Which of 9 crystals that contain zinc has a minimum direct gap of 1.579 eV, within 0.080 eV? The minimum direct gap is calculated with revPBE in VASP 6.6.1, one candidate at a time. All calculations used structures relaxed earlier with PBEsol. Known mean atomic mass of the candidates:

| candidate | mean atomic mass (u) |
|---|---|
| HfZn2SnO6 (R3) | 52.4 |
| HfZn2GeO6 (R3) | 47.8 |
| HfZn2SiO6 (R3) | 43.3 |
| ZnGa2O4 (spinel) | 38.4 |
| HfZn2PbO6 (R3) | 61.2 |
| ZnIn2O4 (spinel) | 51.3 |
| ZnAl2O4 (spinel) | 26.2 |
| Sr2Zn3As2O2 (I4/mmm) | 61.5 |
| Sc2ZnO4 (spinel) | 31.3 |

Among crystals that contain zinc, those with a higher mean atomic mass have mostly had a smaller minimum direct gap in earlier results, and the search uses this.

1. For HfZn2SnO6, the first candidate, the minimum direct gap is 2.797 eV.
2. The value lies above the target, so Sr2Zn3As2O2 is chosen for its higher mean atomic mass, 61.5 u. It yields 0.812 eV.
3. Following a linear estimate, the target should lie at a mean atomic mass of about 58.0 u. No remaining crystal is closer to this than HfZn2PbO6, at 61.2 u. Its result is 1.618 eV.

That is close enough to the target, and this crystal is the one looked for.